### Searching crystals that contain nickel for a target formation energy

The search asks which of 10 crystals that contain nickel has a formation energy of −0.66 eV/atom, within 0.04 eV/atom. The formation energy is calculated with AM05 in SIESTA 5.4.2, one candidate at a time. The following table lists the candidates together with their mean atomic masses, which were available beforehand.

| candidate | structure | mean atomic mass (u) |
|---|---|---|
| NiCu2 | fluorite | 62 |
| CoNi3SiGe3 | Pm | 60 |
| Ni3Au | Cu3Au type | 93 |
| CoNiCu | C2 | 60 |
| Na2NiO2 | I4/mmm | 27 |
| NiAu | R-3m | 128 |
| Al4Ni3Rh | P4/mmm | 48 |
| NiSi | Pmmn | 43 |
| Ni3Si2 | P-6m2 | 46 |
| CoNi | CsCl type | 59 |

Among crystals that contain nickel, earlier results indicate that a higher mean atomic mass mostly goes with a higher formation energy, so the search was steered by the mean atomic mass of each candidate.

1. The search starts with Na2NiO2, whose formation energy comes out at −1.04 eV/atom.
2. The result is too low. A crystal with a higher mean atomic mass is chosen next, namely Al4Ni3Rh, with 48 u, and the calculation gives −0.74 eV/atom.
3. A linear estimate from the last two results suggests a mean atomic mass of about 54 u. Among the crystals not yet calculated, CoNi is the closest, at 59 u, and its result is 0.17 eV/atom.

The search therefore closed without finding a suitable crystal. Both the rule that guided it and the values obtained so far suggest a mean atomic mass between 48 u and 59 u, yet none of the candidates still untried lies within those bounds. The value for Al4Ni3Rh, −0.74 eV/atom, was the closest one reached.